Determination of the biaxial strain in the (001) plane that gives K2HBrO (P2_1/m) the required volume per atom

The aim is to find the biaxial strain in the (001) plane at which the volume per atom of K2HBrO (P2_1/m) reaches 24.23 Å³, within 0.02 Å³. This is determined by calculations with PET-OMat-S in UPET 0.3.1. Runs can be carried out at -0.5, 0, +0.5 and +1 % only.

A first calculation is carried out at 0 %. It gives 24.08 Å³. The present value is too low. As stretching a crystal usually gives it more volume, the appropriate next setting is +1 %. The calculation at this setting gives 24.37 Å³.

A straight line through the last two runs reaches the target at about +0.52 %. The nearest available setting is +0.5 %, which gives 24.22 Å³. This result is within the tolerance, and the search ends after three runs.